**Strain along [001] under uniaxial stress required for a target uniaxial stress in AlCoAg (I4mm)**

Calculations with PBE in VASP determine the strain along [001] under uniaxial stress at which the uniaxial stress of AlCoAg (I4mm) comes to −1.136 GPa, within 0.100 GPa. Runs are available only at -1.6, -0.8, +0.8 and +1.6 %.

The search starts at +0.8 %, which gives 0.519 GPa.

It is known that more stretching needs more tensile stress. The value so far being too high, −1.6 % was chosen next and gave −1.142 GPa.

The target is reached at −1.6 %, with −1.142 GPa. In total, two runs were needed.

Interpolating between the runs places exactly −1.136 GPa at about −1.591 %.